The aim is to find, among 11 films with (110) faces that contain antimony, a crystal with a work function of 3.58 eV within 0.05 eV. Candidates are calculated one after another with r2SCAN in VASP.

Earlier calculations give the mean nearest-neighbour distance for every candidate, as shown in the table.

```
candidate     crystal structure                   film  mean nearest-neighbour distance (Å)
RhSb3(110)                 Im-3                 16.3 Å                                2.596
MgCuSb(110)        half-Heusler                  6.5 Å                                2.603
YPtSb(110)         half-Heusler                 13.8 Å                                2.784
NbFeSb(110)        half-Heusler                  6.2 Å                                2.475
BSb(110)            zinc blende                  5.5 Å                                2.250
Al2SbN(110)                   –  9 Å, N at the surface                                2.153
SbO2(110)                  C2/c                 10.1 Å                                1.972
ScNiSb(110)        half-Heusler                  6.4 Å                                2.547
ZnSnSb2(110)              I-42d                  6.7 Å                                2.684
ZrCoSb(110)        half-Heusler                  6.5 Å                                2.533
TaFeSb(110)        half-Heusler                  6.2 Å                                2.484
```

Earlier results indicate that, for films with (110) faces that contain antimony, the work function is mostly smaller where the mean nearest-neighbour distance is larger. The choice of candidates follows this pattern.

For BSb(110), the first candidate, the calculated work function is 5.25 eV. Too high. A larger mean nearest-neighbour distance should help, so ZnSnSb2(110) (2.684 Å) comes next and yields 4.75 eV. The result lies above the target. The next candidate therefore has a larger mean nearest-neighbour distance: YPtSb(110), at 2.784 Å, which gives 3.59 eV. The result is close enough to 3.58 eV, so this crystal is the one the search was looking for.